# Ionisation energy screening across films with (11-20) faces

Target: an ionisation energy of 4.6 eV, within 0.1 eV, among 10 films with (11-20) faces. Each candidate is calculated separately with PBE in VASP 6.6.1. Earlier calculations give the following values of the band gap for the candidates.

```
candidate         crystal structure    film  band gap (eV)
ZnCd2Te3(11-20)                P3m1   9.2 Å            1.5
GaAlAs2(11-20)                 P3m1   4.0 Å            1.9
GaCuPCl(11-20)                  R3m   5.8 Å            1.2
Mg2ZnCdO4(11-20)               P3m1   5.1 Å            1.6
GaIn2SbP2(11-20)               P3m1   8.5 Å            0.9
In2TeC(11-20)                   R3m   4.0 Å            1.0
CdHgTeS(11-20)                  R3m   4.5 Å            1.5
Al3AsP2(11-20)                 P3m1   3.9 Å            2.2
MgZn4Te5(11-20)                 R3m   6.6 Å            1.8
Pb4TeSeS2(11-20)                R3m  11.0 Å            0.8
```

Trend for films with (11-20) faces from earlier results: larger band gap, mostly higher ionisation energy. The search follows this trend.

1. First, MgZn4Te5(11-20) is calculated, giving 5.3 eV.
2. Above target, so the next choice is In2TeC(11-20), with a smaller band gap of 1.0 eV. It yields 5.0 eV.
3. The result is too high. Pb4TeSeS2(11-20), with a smaller band gap of 0.8 eV, follows and gives 4.6 eV.

This crystal satisfies the tolerance for the target value 4.6 eV, which ends the search after three runs.